This section searches for the biaxial strain in the (001) plane that gives La3Al2FeO9 (P4/mmm) a mean nearest-neighbour distance of 2.0010 Å, within 0.0020 Å, using PBEsol in VASP. In this workflow the setting can take the values -3, -2, -1 and 0 % and nothing in between.

The search begins with a run at 0 %, which gives 2.0406 Å. The current value is too high. Since stretching a crystal usually moves its atoms apart, the next setting has to lie on the side that corrects this, which is −2 %. It gives 2.0142 Å.

Fitting a straight line to the last two runs places the target at about −3.0 %. We take −3 %, the nearest available setting, which yields 2.0004 Å. With that, the target is reached within the tolerance and the workflow stops.